## VReS4 (P-6m2) and the biaxial strain in the (0001) plane needed for a target density

To find where the density of VReS4 (P-6m2) comes to 6.100 g/cm³, within 0.020 g/cm³, we vary the biaxial strain in the (0001) plane and calculate each setting with PBE+D3(BJ) in GPAW 26.7.0. Only the settings -1.5, 0, +1.5 and +3 % are available for calculation.

At 0 %, the calculation returns 6.246 g/cm³.

The current value is too high. It is known that stretching a crystal usually lowers its density, so the search shifts to +1.5 % and finds 6.086 g/cm³. This result lies close enough to the target of 6.100 g/cm³, and the search ends after two runs.